Calculations with PBEsol in VASP 6.6.1 serve to find the biaxial strain in the (001) plane that brings the volume per atom of Sn4PbSe5 (I4/mmm) to 26.316 Å³, to within 0.080 Å³. Calculations are available only at -1.6, -0.8, 0, +0.8 and +1.6 %, so the answer must be chosen from these settings.

The search begins at 0 % with a value of 26.704 Å³. It is known that stretching a crystal usually gives it more volume. The present value is too high, so the search moves to -0.8 % and obtains 26.313 Å³. This agrees with the target of 26.316 Å³ within the tolerance, so the search ends after two runs. Interpolating between the calculated settings, 26.316 Å³ itself corresponds to roughly -0.794 %.